To pin down the biaxial strain in the (0001) plane at which TaVN2 (P-6) had an in-plane stress of 5.936 GPa, within 1.000 GPa, a series of PBE runs was made in VASP. Only a fixed set of settings was available for the simulations: -2, -1, +1 and +2 %.

The first run, at +2 %, gave 12.258 GPa. With the current value too high, the search drew on a basic fact: more stretching needs more tensile stress. Following it, the next run was made at +1 % and gave 6.338 GPa. This matched 5.936 GPa closely enough, and the search was complete.